We look for a crystal with a minimum direct gap of 0.96 eV, give or take 0.20 eV, among 11 crystals of space group I4_1/a. The minimum direct gap is computed for one candidate after another, with LDA in Quantum ESPRESSO.

Earlier calculations give the mean nearest-neighbour distance of each candidate, listed below.

<table>
<tr><th>candidate</th><th>mean nearest-neighbour distance (Å)</th></tr>
<tr><td>HfGeO4</td><td>1.825</td></tr>
<tr><td>SrAu2Se4</td><td>2.545</td></tr>
<tr><td>SrWO4</td><td>1.909</td></tr>
<tr><td>CaAu2Se4</td><td>2.525</td></tr>
<tr><td>SrAu2O4</td><td>2.071</td></tr>
<tr><td>CaWO4</td><td>1.891</td></tr>
<tr><td>ZrHfO4</td><td>2.062</td></tr>
<tr><td>BaWO4</td><td>1.935</td></tr>
<tr><td>SrAu2S4</td><td>2.425</td></tr>
<tr><td>WPbO4</td><td>1.917</td></tr>
<tr><td>HfSiO4</td><td>1.724</td></tr>
</table>

In earlier results for crystals of space group I4_1/a, the ones whose mean nearest-neighbour distance is larger mostly have a minimum direct gap that is smaller, so the mean nearest-neighbour distance is a useful guide here. To start, we calculate SrAu2Se4 and get 0.48 eV. Too low a value calls for a smaller mean nearest-neighbour distance. The candidate SrAu2S4, with 2.425 Å, is calculated next and gives 0.95 eV. With that, the crystal we were after is found, after two runs.